**Finding a wanted band gap among crystals that contain yttrium**

My question here is which of 13 crystals that contain yttrium reaches a band gap of 1.12 eV, with a tolerance of 0.10 eV. I answered it by calculating candidates one after another with r2SCAN in VASP. The geometries come from an earlier relaxation with PBEsol. The following table shows the mean atomic mass for each candidate, known in advance.

| candidate | structure | mean atomic mass (u) |
|---|---|---|
| Y2Mn2O7 | Fd-3m | 36.3 |
| YSc4GaN6 | P4mm | 35.2 |
| Y3AlGaN5 | Cm | 43.3 |
| LuYCo6B4 | P6/mmm | 55.1 |
| YAl8Cu4 | I4/mmm | 43.0 |
| Y2Al4GaInN8 | C2/m | 36.4 |
| LaYPt4Si4 | P4mm | 112.0 |
| Y2ScInN4 | R-3m | 49.2 |
| YSc2InN4 | R-3m | 43.7 |
| Y3ScSi6N8O6 | Cm | 28.7 |
| YVO4 | I4_1/a | 34.0 |
| LuYAu2Bi4 | P4mm | 186.7 |
| YSc2N3 | P-3m1 | 36.8 |

To choose among the candidates, I rely on a trend seen in earlier results for crystals that contain yttrium: where the mean atomic mass is higher, the band gap is mostly smaller.

For LuYCo6B4, the first candidate, I obtain 0.00 eV. As the value is too low, I went on to Y3ScSi6N8O6, whose mean atomic mass of 28.7 u is lower. The calculation gives 3.07 eV. A linear estimate from the last two results places the target near a mean atomic mass of 45.5 u. The closest remaining candidate is YSc2InN4 (43.7 u), which gives 1.11 eV. The search is over: this is the crystal that meets the target of 1.12 eV.